# Dependence of the minimum direct gap of Y4Ti3SnO14 (R-3m) on shear strain between [1-100] and [11-20]

The shear strain between [1-100] and [11-20] is varied until the calculated minimum direct gap of Y4Ti3SnO14 (R-3m) comes within 0.008 eV of 2.868 eV. All runs use PBEsol in VASP. Results may be obtained at 0, +1.5, +3 and +4.5 %, but not at intermediate or other settings.

The initial run is made at 0 % and gives 3.028 eV. At the limit of the range the value obtained was higher than required. The search therefore moves inward to +3 %, for which the calculation gives 2.935 eV. A straight line through the last two runs reaches the target at about +5.2 %. The nearest available setting, +4.5 %, gives 2.868 eV. This satisfies the tolerance. In total the search comprised three runs.